Which of the 12 crystals that contain germanium has a formation energy of -0.6889 eV/atom? A result within 0.1000 eV/atom is accepted, and the formation energy is obtained for each candidate separately from SevenNet-0 calculations in SevenNet.

The table below lists the mean nearest-neighbour distance of the candidates, taken from earlier calculations.

| candidate | mean nearest-neighbour distance (Å) |
|---|---|
| CoGe (CsCl type) | 2.525 |
| TiSi3Ge4 (P-43m) | 2.453 |
| Mg2GeSnO6 (R3) | 1.979 |
| CoNi3Si2Ge2 (Pm) | 2.320 |
| Mg4HfGeO8 (P3m1) | 1.917 |
| SiGeO4 (Pmma) | 1.649 |
| KGeI2Br (P4/mmm) | 3.088 |
| HfGeO4 (P-6m2) | 1.792 |
| ZnGeO3 (C2/m) | 1.823 |
| MgGe2O5 (P-1) | 1.838 |
| TiGeO4 (P2_1/c) | 1.919 |
| HfGeO3 (Amm2) | 1.953 |

For crystals that contain germanium, earlier results indicate that the formation energy is mostly higher where the mean nearest-neighbour distance is larger. This trend is used in choosing the next candidate.

For TiSi3Ge4, taken first, the formation energy comes out as 0.1555 eV/atom. A value above the target calls for a crystal with a smaller mean nearest-neighbour distance. The choice falls on Mg2GeSnO6 (1.979 Å), which yields -2.1300 eV/atom. The linear estimate from the last two results is a mean nearest-neighbour distance of about 2.278 Å. Since CoNi3Si2Ge2, at 2.320 Å, is the closest candidate remaining, it is calculated next, giving -0.4031 eV/atom. On the basis of the results obtained and the rule used to guide the search, the required crystal is expected to have a mean nearest-neighbour distance between 1.979 Å and 2.320 Å. None of the candidates not yet calculated falls within this interval. The closest value found is that of CoNi3Si2Ge2, -0.4031 eV/atom, and the search is therefore ended after three runs.